Target: an electron affinity of 4.052 eV within 0.080 eV. Candidates: 10 films that contain beryllium. Calculations: PBE, VASP, one at a time.

The table lists the mean nearest-neighbour distance of each candidate as obtained in earlier calculations.

| candidate | crystal structure | film | mean nearest-neighbour distance (Å) |
|---|---|---|---|
| ZnBeSe2(110) | I-42d | 9.7 Å | 2.27 |
| Zn3Be3Se2S4(010) | Cm | 5.6 Å | 2.14 |
| Zn4BeSe5(100) | I-4m2 | 7.9 Å | 2.36 |
| Zn2BeHg2Te5(11-20) | R3m | 8.8 Å | 2.63 |
| MgBe2Pb2S5(100) | C2/m | 6.4 Å | 2.30 |
| Be3Se2O(11-20) | – | 11 Å, O at the surface | 1.95 |
| BeCd2Se2S(010) | Imm2 | 12.3 Å | 2.35 |
| LiBeP(100) | P4/nmm | 9.0 Å | 2.28 |
| Mg2BeCd2Te5(11-20) | R3m | 6.8 Å | 2.68 |
| CaBe2CS(11-20) | P3m1 | 5.1 Å | 1.94 |

Earlier results for films that contain beryllium show that those with a larger mean nearest-neighbour distance mostly have a larger electron affinity. This guides the choice among the candidates. Starting with LiBeP(100), the electron affinity comes out as 3.114 eV. Since the last result is too low, the next candidate has a larger mean nearest-neighbour distance: Zn2BeHg2Te5(11-20), at 2.63 Å, giving 4.027 eV. The target is 4.052 eV, and this crystal meets it. Total: two runs.